### Search over biaxial strain in the (001) plane for a target density in MgAl3 (Cmmm)

The aim here is to find the biaxial strain in the (001) plane at which the density of MgAl3 (Cmmm) reaches 2.413 g/cm³ within 0.006 g/cm³, using MACE-MPA-0 calculations in MACE. Runs are available at -3, -1.5, 0, +1.5 and +3 % and at no other settings, which means the setting in question can only be one of these.

The first run, at -3 %, gives 2.501 g/cm³. It is known that stretching a crystal usually lowers its density. With the current value too high, this pointed the search toward -1.5 %, and the run there gave 2.480 g/cm³.

Drawing a straight line through the two most recent points puts the target at roughly +3.3 %, and the run at +3 %, the nearest available setting, yields 2.372 g/cm³. A linear estimate from the last two results places the target near +1.3 %. The closest setting available is +1.5 %, where the value is 2.414 g/cm³. That is close enough to 2.413 g/cm³ to fall within the tolerance, and no further runs were needed.